For TiMoN2 (P-6m2), the question is which pressure gives a lattice parameter c of 5.5354 Å within 0.0020 Å. It is answered with PET-OMat-S calculations, run in UPET 0.3.1. Runs are possible at 0, 3, 6 and 9 GPa, and not at any setting in between.

Starting at 0 GPa, the calculation gives 5.5825 Å. It is known that pressure usually shortens the lattice parameters. As the value obtained so far is too high, the search moves to 6 GPa, and the result there is 5.5505 Å. The last two results, joined by a straight line, reach the target at about 8.8 GPa. A run at 9 GPa, the nearest setting, gives 5.5354 Å. This meets the target of 5.5354 Å within the tolerance, and no further runs are needed.